Ge3Sn (R3m): setting the band gap by thickness of a hydrogen-capped film with (11-20) faces

The question is which thickness of a hydrogen-capped film with (11-20) faces brings the band gap of Ge3Sn (R3m) to 0.754 eV, within 0.040 eV. Calculations with RPBE in VASP answer it. Structure relaxation used a different method: PBE. Runs are possible only at 6.4, 8.5, 10.6 and 12.7 Å.

Starting at 6.4 Å yields 0.999 eV.

The first setting lay at the edge of the range. The resulting value was too high. The search could only continue in one direction. It continued with 10.6 Å. The value there is 0.478 eV.

The target is bracketed by 6.4 Å and 10.6 Å. The setting 8.5 Å sits between them and gives 0.732 eV.

The result lies within the tolerance. No further runs are needed.